### The pressure at which TaVO5 (Pm) attains a given effective hole mass

The task is to find the pressure that brings the effective hole mass of TaVO5 (Pm) to 1.90 mₑ, within 0.01 mₑ, with r2SCAN calculations in VASP. Calculations are available only at 0, 1.5, 3 and 4.5 GPa.

A first calculation at 3 GPa gives 1.86 mₑ.

With the value too low and only one run so far, a second run at 0 GPa is needed. It yields 1.95 mₑ.

By a linear estimate from the last two runs, the target lies at about 1.7 GPa. The nearest setting, 1.5 GPa, yields 1.90 mₑ.

The result meets the target of 1.90 mₑ within the tolerance, so the search stops here.